Among 11 crystals that contain mercury, I looked for one with an effective electron mass of 0.16 mₑ to within 0.02 mₑ. The calculations were done with mBJ in VASP, one candidate at a time. The relaxation of the structures was done separately, with r2SCAN, before these calculations.

Earlier calculations give the minimum direct gap for every candidate, as follows:

```
candidate          minimum direct gap (eV)
HgS (wurtzite)                        0.71
CaHgSO (P6_3mc)                       2.06
Zn2HgS3 (R3m)                         1.92
Hg3SeS2 (R3)                          0.44
ZnHgTeSe (P3m1)                       0.52
Zn3CdHgSe5 (Imm2)                     1.72
MgHgO2 (Pmmn)                         0.75
Zn2CdHg2S5 (Imm2)                     1.86
AgHgSbS3 (Cc)                         1.83
Ca2HgB2O6 (R-3m)                      3.23
Zn3HgSeS3 (R3m)                       2.24
```

Earlier results for crystals that contain mercury show that those with a larger minimum direct gap mostly have a larger effective electron mass, so I used that to guide the choice.

1. Starting with CaHgSO, the result was 0.34 mₑ.
2. Since the result is above the target, I moved to a smaller minimum direct gap and took Zn3CdHgSe5 (1.72 eV), which gave 0.17 mₑ.

Since that is close enough to 0.16 mₑ, this crystal is the one the search was meant to find, and the search ends after two runs.